Sought: the biaxial strain in the (0001) plane that gives Na2TaNbO6 (R3) a density of 5.92 g/cm³ ± 0.02 g/cm³. Method: r2SCAN. Program: the unnamed code. Calculations are available only at -3, -1.5, 0, +1.5 and +3 %.

The first run, at 0 %, gives 5.81 g/cm³. The result is too low. The next setting, -1.5 %, was taken on the side indicated by the fact that stretching a crystal usually lowers its density. It gave 5.92 g/cm³. This satisfies the tolerance for the target value 5.92 g/cm³, and the search ends after two runs.